Selecting a crystal by volume per atom from crystals of four elements

Candidates come from a set of 10 crystals of four elements, and SevenNet-l3i5 calculations in SevenNet give the volume per atom of each in turn until one reaches 17.5 Å³, within 0.4 Å³.

We already know the mean atomic mass of each candidate. The values follow.

| candidate | mean atomic mass (u) |
|---|---|
| TaPb2BiO6 (Fm-3m) | 90 |
| NaHf2BiO6 (Amm2) | 68 |
| Zn5Sn2SeS6 (R3m) | 60 |
| Na2TaNbO6 (P4/m) | 42 |
| Ca2ZnCdO4 (P4/mmm) | 40 |
| LaScTa2O8 (Cm) | 56 |
| InCdSbSe (R3m) | 107 |
| ZrHf2Pb3O9 (Pmm2) | 81 |
| ZrHf2Ti3H6 (Pm) | 50 |
| HfAl2PbO6 (P-3m1) | 54 |

The search draws on earlier results for crystals of four elements, which show that a higher mean atomic mass mostly comes with a larger volume per atom.

We start with ZrHf2Pb3O9, which gives 14.7 Å³.

Too low, so we turn to TaPb2BiO6, whose mean atomic mass of 90 u is higher. It gives 15.9 Å³.

A linear estimate from the last two results points to a mean atomic mass near 102 u. The closest remaining candidate is InCdSbSe, at 107 u, and it yields 33.6 Å³.

The search closes without a result after three runs. To reach 17.5 Å³, the crystal needs mean atomic mass between 90 u and 107 u, according to the results so far and the search rule. The untried candidates all fall outside that range. Of the computed crystals, TaPb2BiO6 gives the closest value, 15.9 Å³.